Search among crystals of four elements for a specified effective hole mass

Among 8 crystals of four elements, the one with an effective hole mass of 1.132 mₑ, within 0.050 mₑ, was sought. The effective hole mass was calculated for one candidate at a time at the PBE level with VASP 6.6.1. The minimum direct gap of each candidate, as known from earlier calculations, is listed in the following table.

```
candidate	structure	minimum direct gap (eV)
Sc3BePS4	P-43m	1.31
Al3In2As3P2	Cm	1.09
NbInGe2O6	Amm2	2.80
NbSbH2O6	R-3	2.63
Al2Ga5InAs8	Cm	0.19
Al2Ga4As3P3	P-4m2	1.18
YGa6InN8	P-42m	1.26
Mg4HfSnO8	P2/m	3.35
```

Earlier results for crystals of four elements show that those with a larger minimum direct gap mostly have a larger effective hole mass. This trend was used to guide the choice of candidates.

Initially, Al3In2As3P2 was calculated, and its effective hole mass was found to be 0.203 mₑ.

The value being below the target, the next candidate was NbSbH2O6, which has a larger minimum direct gap (2.63 eV). It gave 1.132 mₑ.

This crystal matches the target of 1.132 mₑ within the tolerance and was accordingly taken as the result of the search.